## Selecting from crystals of two elements by density

Calculations with TM in VASP are run on 13 crystals of two elements in turn. The aim is a density of 14.7 g/cm³. The tolerance is 0.4 g/cm³. The mean atomic mass of every candidate is already known and is listed below.

```
candidate           mean atomic mass (u)
MgTe (R3m)                            76
Pd3Sn (Cu3Au type)                   109
VPt (Pmma)                           123
Al2Ru (Fddd)                          52
GeO2 (P3_121)                         35
MgS (wurtzite)                        28
GeS2 (I-42d)                          46
GaN (wurtzite)                        42
Nb3Ge (Pm-3n)                         88
Fe2Si (P-3m1)                         47
TiRh (P4/mmm)                         75
TiZn (CsCl type)                      57
MgO (P4_2/mnm)                        20
```

Among crystals of two elements, a higher mean atomic mass mostly goes with a higher density. The search uses this to choose the next candidate.

Candidate one is Fe2Si. It yields 7.4 g/cm³. The value is too low. Pd3Sn is calculated next, because its mean atomic mass of 109 u is higher. The result is 11.5 g/cm³. Since the value is too low, the next crystal needs a higher mean atomic mass. VPt has a mean atomic mass of 123 u. Its calculated value is 14.7 g/cm³. This value, 14.7 g/cm³ for VPt, lies within the tolerance. The search is complete after three runs.